Target: a volume per atom of 12.2 Å³ ± 0.1 Å³ for Al2NiCu (P4/mmm). The setting varied is biaxial strain in the (110) plane, and each run is a PBE calculation in VASP. The available settings are limited to -4.5, -3, -1.5 and 0 %.

A first calculation at 0 % returns 12.7 Å³. It is known that stretching a crystal usually gives it more volume. As the value at this point was too high, -3 % was chosen next and returned 12.2 Å³. The result falls within the tolerance, which completes the search.